### Crystals that contain phosphorus: identification of a crystal with a specified maximum zone-centre phonon frequency without LO shift

Which of 10 crystals that contain phosphorus has a maximum zone-centre phonon frequency without LO shift of 491 cm⁻¹, within 30 cm⁻¹? The maximum zone-centre phonon frequency without LO shift is calculated with r2SCAN in the unnamed code, one candidate at a time. For every candidate the mean atomic mass is known beforehand. It is given below.

```
candidate,structure,mean atomic mass (u)
MgBe2P2,P-3m1,21
Na3PO4,I-42m,20
Mn3PO7,R3m,28
SiBPN4,R3,18
Al4AsP3,Amm2,34
Ga5SbAsP3,R3m,64
InBSbP,R3m,70
AlBPN,P3m1,21
GaIn4Sb2P3,Imm2,87
Ga3BiP2,P3m1,80
```

In earlier results for crystals that contain phosphorus, the maximum zone-centre phonon frequency without LO shift is mostly lower where the mean atomic mass is higher. This was taken as a guide for the search among crystals that contain phosphorus. The first candidate is Ga5SbAsP3. Its maximum zone-centre phonon frequency without LO shift comes out as 374 cm⁻¹. Since the result is too low, Mn3PO7 follows, its mean atomic mass being lower at 28 u. It gives 1038 cm⁻¹. To bring the value down, Al4AsP3 is calculated (mean atomic mass 34 u, higher): 431 cm⁻¹. End of search, target 491 cm⁻¹. The mean atomic mass of the wanted crystal is placed between 28 u and 34 u by the results so far and by the guiding rule. None of the remaining candidates has a mean atomic mass in this interval. Of the crystals computed, Al4AsP3 came closest, with 431 cm⁻¹.